Here is how I searched 8 crystals of space group P3m1 for an effective hole mass of 0.414 mₑ, within 0.020 mₑ. The runs used revPBE in FLEUR, one candidate at a time. The structures were relaxed first, with PBE. These calculations used them as they were.

From earlier calculations, the candidates have the following minimum direct gaps.

```json
[
  {"candidate": "Zn2CdHgS4", "minimum direct gap (eV)": 0.80},
  {"candidate": "TiSiC2", "minimum direct gap (eV)": 1.39},
  {"candidate": "Ca2CdHgS4", "minimum direct gap (eV)": 0.97},
  {"candidate": "Zn2TeSe", "minimum direct gap (eV)": 0.55},
  {"candidate": "InAlN2", "minimum direct gap (eV)": 0.93},
  {"candidate": "Al3As2P", "minimum direct gap (eV)": 2.10},
  {"candidate": "LuYO3", "minimum direct gap (eV)": 4.27},
  {"candidate": "CaGaGeH", "minimum direct gap (eV)": 0.88}
]
```

The choice follows a trend seen for crystals of space group P3m1: where the minimum direct gap is larger, the effective hole mass is mostly larger too.

First up was TiSiC2. The result was 0.690 mₑ.

The value was too high, so the next candidate needed a smaller minimum direct gap. Zn2TeSe has 0.55 eV. Its result was 0.221 mₑ.

The last two results, on a straight line, call for a minimum direct gap near 0.90 eV. Among the remaining crystals, CaGaGeH is closest with 0.88 eV. Its result was 0.116 mₑ.

The result for CaGaGeH moved away from the target, against the rule of thumb. So minimum direct gap isn't all that counts. I carried on with the search. Because the value is below the target, we look for a larger minimum direct gap and take Ca2CdHgS4 (0.97 eV). Its result is 0.394 mₑ.

This one fits, so I stopped here.